## Reaching a target band gap in WMoS4 (P-6m2) by varying the strain along [0001] under uniaxial stress

The aim is to find the strain along [0001] under uniaxial stress at which the band gap of WMoS4 (P-6m2) reaches 0.885 eV, within 0.010 eV. Calculations with LDA in GPAW are used to answer this. Only the settings 0, +1.2, +2.4 and +3.6 % were available for the runs.

At 0 %, the first calculation gives a value of 0.739 eV. The opening run sat at one end of the available settings, and the value it produced was too low. The remaining candidates all lie on one side, so +2.4 % comes next. Its result is 0.878 eV. This is within the tolerance of the target, so the search ends here.